Which of 15 films with (110) faces has an ionisation energy of 6.420 eV, within 0.100 eV? We calculate the ionisation energy for one candidate at a time with HSE06 in VASP. All structures had been relaxed beforehand with r2SCAN.

Previous calculations provide the band gap of each candidate. The table lists them.

| candidate | crystal structure | film | band gap (eV) |
|---|---|---|---|
| YScInN3(110) | I4mm | 9.4 Å | 1.801 |
| YAuSn(110) | half-Heusler | 4.7 Å | 0.714 |
| HgSe(110) | zinc blende | 4.3 Å | 1.881 |
| Mg2Si(110) | antifluorite | 4.5 Å | 1.113 |
| GaSb(110) | zinc blende | 8.8 Å | 1.196 |
| CsCl(110) | CsCl type | 5.6 Å | 5.379 |
| ZnCu2GeSe2S2(110) | Pmn2_1 | 10.0 Å | 2.112 |
| CuBr(110) | zinc blende | 6.1 Å | 2.457 |
| AlP(110) | zinc blende | 17.4 Å | 1.893 |
| InAs(110) | zinc blende | 10.8 Å | 1.264 |
| ScNiSb(110) | half-Heusler | 12.8 Å | 0.466 |
| MgZnO2(110) | P4/mmm | 12.7 Å | 2.943 |
| GaN(110) | rock salt | 10.5 Å | 0.829 |
| ScAlN2(110) | P4/mmm | 15.0 Å | 2.274 |
| ZnSnAs2(110) | I-42d | 6.2 Å | 0.602 |

Among films with (110) faces, a larger band gap has mostly gone with a higher ionisation energy in earlier results. The search uses this to choose candidates. First we calculate Mg2Si(110): the ionisation energy is 4.062 eV. The value is too low. CsCl(110), with a larger band gap of 5.379 eV, comes next and gives 6.361 eV. This is the crystal the search was looking for.